Using rev-vdW-DF2 in VASP, we compute the longitudinal speed of sound of 10 crystals that contain tellurium one by one until a candidate reaches 3.11 km/s within 0.04 km/s.

Earlier calculations provide the volume per atom of each candidate, listed in the following table.

| candidate | volume per atom (Å³) |
|---|---|
| HfTe2 (Pa-3) | 29.450 |
| TiTe2 (Pa-3) | 26.343 |
| Sn3Te2Se (P-3m1) | 30.565 |
| Ge3Te2Se (P3m1) | 25.969 |
| PbTe (rock salt) | 34.574 |
| CuTe (rock salt) | 20.417 |
| Pb4Te3Se (Pm-3m) | 33.374 |
| Pb2TeSe (P4/mmm) | 32.116 |
| Ge2TeSe (P4/mmm) | 24.729 |
| Pb4TeSe3 (Pm-3m) | 30.793 |

The choice of candidates follows a trend seen in earlier results for crystals that contain tellurium. In these, a larger volume per atom usually comes with a lower longitudinal speed of sound.

Pb4TeSe3 comes first, with a calculated longitudinal speed of sound of 3.21 km/s.

A larger volume per atom should lower the result, so we calculate Pb2TeSe, with 32.116 Å³, and find 3.17 km/s.

A linear estimate from the last two results places the target near a volume per atom of 34.100 Å³. The nearest remaining candidate, PbTe with 34.574 Å³, yields 3.06 km/s.

A straight line through the last two results puts the target at a volume per atom of about 33.457 Å³. Of the remaining candidates, Pb4Te3Se comes closest (33.374 Å³) and gives 3.10 km/s.

This makes it the crystal sought, and the search stops here.